Aim: find the biaxial strain in the (001) plane at which the volume per atom of Zn2AsBr (P2) reaches 23.11 Å³, within 0.06 Å³. Calculations with PET-MAD-S 1.6+D3(BJ) in UPET 0.3.1 answer this. Only the settings -1.6, -0.8, 0, +0.8 and +1.6 % can be computed.

Run 1 is at 0 %. It gives 22.71 Å³.

Result so far: too low. From physics, stretching a crystal usually gives it more volume. The search therefore continues with +0.8 %, which gives 22.98 Å³.

The value moved toward the target but did not reach it. So the run at +1.6 % goes further. It gives 23.27 Å³.

The target 23.11 Å³ falls between two neighbouring settings, +0.8 % and +1.6 %. Neither result is within the tolerance. The search stops here. The nearest result comes from +0.8 % and is 22.98 Å³. Interpolating linearly, the target would be reached at about +1.16 %.

The runs are collected in the table below. The order is that of execution.

| strain (%) | volume per atom (Å³) |
|---|---|
| 0 | 22.71 |
| 0.8 | 22.98 |
| 1.6 | 23.27 |